Among 12 films that contain selenium, we searched for one with an ionisation energy of 5.544 eV, within 0.030 eV, calculating one candidate at a time with the unnamed plane-wave code at the r2SCAN level. For each candidate, the table below gives the band gap obtained in earlier calculations.

```
candidate          crystal structure    film  band gap (eV)
Mg2ZnCdSe4(100)                I-42m  11.8 Å           0.92
Cd5TeSeS3(11-20)                 R3m   6.4 Å           1.95
Cd5SeS4(11-20)                   R3m   8.3 Å           2.02
MnZn4Se5(11-20)                  R3m   6.1 Å           1.50
FeAsSe(010)                   P2_1/c   5.8 Å           0.28
Cd2HgSeS2(010)                    Cm   4.1 Å           2.04
SnSeS(110)                      Imma   8.1 Å           1.00
ZnHgSe2(100)                  Pna2_1   3.6 Å           1.74
BeAg2SnSe4(100)                  I-4   5.9 Å           0.20
ZnInAsSe(11-20)                  R3m   8.3 Å           1.66
Be4CdSe2S3(11-20)                R3m   7.2 Å           3.15
Zn2BeTeSe2(11-20)               P3m1   9.9 Å           2.45
```

In earlier results for films that contain selenium, crystals with a larger band gap mostly had a higher ionisation energy as well, which guides the selection here.

Calculated first, MnZn4Se5(11-20) has an ionisation energy of 5.486 eV. With the result below the target, we turned to ZnInAsSe(11-20), whose band gap of 1.66 eV is larger, and found 5.540 eV. This crystal is therefore the one that was looked for, and the search ends after two runs.